## Finding the biaxial strain in the (100) plane that gives Mg5Zn2O7 (C2/m) a chosen density

In this search, the setting that changes is the biaxial strain in the (100) plane, and the goal is a density of 4.696 g/cm³ for Mg5Zn2O7 (C2/m), within 0.010 g/cm³. All runs use rigid-ion Morse in LAMMPS. Only the following settings can be computed: -1.5, 0, +1.5 and +3 %.

The search opens at +1.5 %, with a result of 4.509 g/cm³.

It is known that stretching a crystal usually lowers its density. Because the result obtained so far is too low, the next run uses -1.5 %, and it yields 4.695 g/cm³.

That result lies within the tolerance, and the search ends here, after two runs.